# Which of the crystals of space group P-3m1 has the band gap we want?

We search 13 crystals of space group P-3m1 for one with a band gap of 1.39 eV, allowing 0.04 eV either way. Each candidate is calculated on its own, with GLLB-SC in GPAW 26.7.0. Before these calculations, the crystal structures had been relaxed with a different method, rev-vdW-DF2. The table below lists the mean atomic mass of each candidate, which we already know.

| candidate | mean atomic mass (u) |
|---|---|
| Sc2Ge2S5 | 43.9 |
| Sc2GeSb2Se7 | 79.9 |
| Ge2As2Te5 | 103.7 |
| GeBi2Sb2Se7 | 107.2 |
| SnBi4Te7 | 154.0 |
| PtSnS4 | 73.7 |
| BSbN2 | 40.1 |
| WMoS4 | 68.0 |
| CdBi4Te7 | 153.5 |
| GeBi2Sb2S7 | 79.9 |
| W2SeS3 | 90.5 |
| WMoTe4 | 131.7 |
| Sc2Ge2Se5 | 70.0 |

Earlier results for crystals of space group P-3m1 show that those with a higher mean atomic mass mostly have a smaller band gap. We use this to guide our choice.

1. We start with Sc2GeSb2Se7. Its band gap comes out as 0.79 eV.
2. The value is below the target. We move to a lower mean atomic mass and pick BSbN2, with 40.1 u, which gives 2.58 eV.
3. If we draw a straight line through the last two results, the target falls at a mean atomic mass of about 66.6 u. The closest remaining candidate is WMoS4 (68.0 u), which gives 1.37 eV.

We have found our crystal, so the search is finished.